The target was a band gap of 1.6 eV, within 0.1 eV, among 11 crystals that contain cadmium. Each candidate was calculated separately with PBEsol+U in VASP 6.6.1. Earlier calculations had already given the mean nearest-neighbour distance of every candidate. These values were as follows.

```
candidate           mean nearest-neighbour distance (Å)
ZnCd3Se2S2 (P3m1)                                 2.489
TiCdSb2S6 (R3)                                    2.481
MgCr4CdSe8 (F-43m)                                2.559
CdCu2SnO4 (C2/m)                                  1.900
Cd2TeS (P4/mmm)                                   2.867
ZnGa4CdO8 (F-43m)                                 1.994
Mg2ZnCdTe4 (P3m1)                                 2.729
Zn5CdS6 (P3m1)                                    2.297
Be4CdSe4S (Imm2)                                  2.239
CdAg (CsCl type)                                  2.869
BeCd3Se2S2 (P3m1)                                 2.415
```

For crystals that contain cadmium, earlier results showed that the band gap was mostly smaller where the mean nearest-neighbour distance was larger. The search made use of this. CdAg was calculated first and gave 0.0 eV. The result fell short of the target, and Zn5CdS6, whose mean nearest-neighbour distance was 2.297 Å, was chosen for its smaller mean nearest-neighbour distance. It gave 1.8 eV. Following a straight line through the two latest results, the target lay at a mean nearest-neighbour distance of about 2.361 Å. BeCd3Se2S2, at 2.415 Å, was the nearest of those left and gave 1.0 eV. After three runs, the search was closed with no crystal found. The guiding rule and the earlier results placed the mean nearest-neighbour distance of the wanted crystal between 2.297 Å and 2.415 Å. No candidate left to try lay in this interval. The nearest value obtained was 1.8 eV, for Zn5CdS6.